Using PET-OMat-S in UPET 0.3.1, we look for the biaxial strain in the (001) plane at which GaNi2Cu2Ag3 (Pmmm) has a volume per atom of 13.994 Å³, give or take 0.010 Å³. Calculations are available only at the following settings: -3, -2, -1 and 0 %.

We start at 0 % and obtain 14.066 Å³. So far the result is too high, and stretching a crystal usually gives it more volume. The search therefore moves to -1 %, on the side that corrects this, and obtains 14.001 Å³. The result is within the tolerance, which ends the search.